The aim of this part of the work was to locate the biaxial strain in the (100) plane for which the effective electron mass of YB3O6 (Ibam) equals 0.94 mₑ within a tolerance of 0.01 mₑ. The calculations were carried out with PBEsol in the unnamed code. Since runs are possible only at -2.4, -1.2, 0, +1.2 and +2.4 %, the answer is restricted to these values.

We began at 0 %, where the calculation yields 0.87 mₑ. As this falls short of the target and the direction of the dependence was not yet known, we made a second run at −1.2 % and obtained 0.84 mₑ. From a linear estimate through the previous two runs, the target should lie at about +2.8 %. The closest setting that can be used is +2.4 %, and it gives 0.94 mₑ. This is close enough to the target of 0.94 mₑ to fall within the tolerance, which ended the search.

The runs described above are summarized in the following table in the sequence in which they were made.

```
strain (%),electron mass (mₑ)
0,0.87
-1.2,0.84
2.4,0.94
```